Worked exercise: using r2SCAN in VASP, determine the biaxial strain in the (001) plane for which the in-plane stress of TiTaRu2 (P4/mmm) equals 1.938 GPa to within 0.300 GPa. It should be borne in mind that the computations are limited to -1, -0.5, +0.5 and +1 %.

The opening run is made at +0.5 %, and it returns 0.665 GPa.

It is known that more stretching needs more tensile stress. With the present result too low, that points us towards +1 %, and the calculation there gives 1.811 GPa. That result is close enough to the target of 1.938 GPa, and the search ends after two runs.